Question: which of 13 crystals that contain scandium has a maximum zone-centre phonon frequency without LO shift of 709 cm⁻¹, within 20 cm⁻¹? The maximum zone-centre phonon frequency without LO shift is calculated for one candidate at a time with PBEsol in Quantum ESPRESSO.

Bulk modulus of each candidate, from earlier calculations:

```
candidate	structure	bulk modulus (GPa)
Y2ScAlO6	R-3	155.4
Sc2InN3	I4/mmm	201.0
ScCd	CsCl type	77.8
ScGaInN3	P3m1	204.3
ScAl2InN4	P-42m	168.1
ScAlPd2	Heusler	146.8
Sc3InC	Pm-3m	105.5
YSc2InN4	P2/m	190.4
Y2ScInN4	C2/m	177.7
Sc2AlGaN4	P4/mmm	217.9
ScRhS	half-Heusler	135.2
YScN2	R3m	130.7
ScGaN2	R3m	159.4
```

Earlier results for crystals that contain scandium show that a higher bulk modulus mostly goes with a higher maximum zone-centre phonon frequency without LO shift. This guides the choice of the next candidate.

First candidate: Sc2InN3, with a maximum zone-centre phonon frequency without LO shift of 570 cm⁻¹.

A higher bulk modulus should raise the result. Candidate Sc2AlGaN4 (217.9 GPa) gives 725 cm⁻¹.

The target was 709 cm⁻¹, and this crystal meets it. Search stopped after two runs.